CoCuAg2 (R3m): solving for the strain along [0001] under uniaxial stress at a wanted Fermi velocity

Question: at what strain along [0001] under uniaxial stress does the Fermi velocity of CoCuAg2 (R3m) reach 4.02 ×10⁵ m/s, within 0.01 ×10⁵ m/s? I answered this with PBE calculations in Quantum ESPRESSO. There are no runs outside -3, -2, -1 and 0 %, so intermediate settings cannot be checked.

First run, at 0 %: 4.05 ×10⁵ m/s.

Result of the first run is too high, and it was taken at the outermost setting. The search therefore continues on the only side left, with -2 %, giving 3.99 ×10⁵ m/s.

From a linear estimate the target lies at about -1.0 %, so next is -1 %, the closest available. It gives 4.02 ×10⁵ m/s.

That is close enough to 4.02 ×10⁵ m/s to be within the tolerance, so no further runs are needed.

Below is the complete record of runs, in chronological order.

```
strain (%)  mean Fermi velocity (×10⁵ m/s)
0                                     4.05
-2                                    3.99
-1                                    4.02
```